Which of 10 crystals that contain tin has a band gap of 0.188 eV, to within 0.030 eV? The band gap is calculated for one candidate after another with LDA in FLEUR. These results rest on structures relaxed earlier with r2SCAN+rVV10.

The table gives the known mean atomic mass of every candidate.

| candidate | mean atomic mass (u) |
|---|---|
| GeSnS2 (Pmc2_1) | 63.9 |
| SnAsBr (P3m1) | 91.2 |
| SnSbBr (P3m1) | 106.8 |
| SnBiBr (P3m1) | 135.9 |
| MoSnTe4 (P-6m2) | 120.8 |
| SnPBr (P3m1) | 76.5 |
| SnTe (Cmc2_1) | 123.2 |
| Pd4SnTe5Se5 (P3m1) | 105.1 |
| Ge2Sn2Se3S (Pm) | 81.5 |
| SrSnBr4 (P4/nmm) | 87.7 |

For crystals that contain tin, earlier results indicate that band gap mostly falls where mean atomic mass is higher. The search uses this to pick candidates. The first candidate is GeSnS2, with a band gap of 0.809 eV. Too high. Next is Ge2Sn2Se3S, whose mean atomic mass of 81.5 u is higher, with a result of 0.520 eV. Joining the last two results by a straight line gives a mean atomic mass of about 101.7 u. Pd4SnTe5Se5, with 105.1 u, is nearest among those left and yields 0.000 eV. Next, SnAsBr is chosen, since its mean atomic mass of 91.2 u lies nearest to the 96.6 u given by a straight line through the last two results. It gives 0.201 eV. That matches 0.188 eV closely enough, so the search stops after four runs.